# Band gap among crystals that contain copper

Among 15 crystals that contain copper, a crystal with a band gap within 0.1 eV of 1.2 eV is sought. Each candidate is calculated in turn with PBEsol, using GPAW. All calculations start from structures relaxed with HSE06. The mean atomic mass of each candidate is already known and is listed below.

| candidate | mean atomic mass (u) |
|---|---|
| AlCuTe2 (P-4m2) | 86.43 |
| CdCu2SiS4 (Pmn2_1) | 49.48 |
| CuAgHgSiTe4 (I-4) | 113.81 |
| Al2CuAuSe4 (I-4) | 78.80 |
| ZnCu2SiS4 (Pmn2_1) | 43.60 |
| MgCu2SiS4 (Pmn2_1) | 38.47 |
| VCuO3 (R-3) | 32.50 |
| In2CuAgTe2Se2 (C2) | 101.77 |
| CdCuAgSiTe4 (I-4) | 102.79 |
| Cu2HgSiTeSeS2 (Cm) | 78.31 |
| AlGaCu2O4 (P2/m) | 35.97 |
| AlCuTe2 (I-42d) | 86.43 |
| MgMnCu4Si2S8 (Pm) | 40.38 |
| AlCuTe2 (Pmn2_1) | 86.43 |
| MnCu2SiS4 (Pmn2_1) | 42.29 |

Earlier results for crystals that contain copper show that those with a higher mean atomic mass mostly have a smaller band gap. This trend guides the choice of candidates.

We start with MgCu2SiS4, which gives 1.5 eV.

Above the target, the search moves to a higher mean atomic mass and takes CdCu2SiS4 (49.48 u). This gives 0.9 eV.

From a straight line through the two latest results, the target corresponds to a mean atomic mass of roughly 43.98 u. Among the remaining crystals, ZnCu2SiS4 (43.60 u) is closest. Its result is 1.2 eV.

This crystal satisfies the tolerance and is the one looked for, and the search concludes after three runs.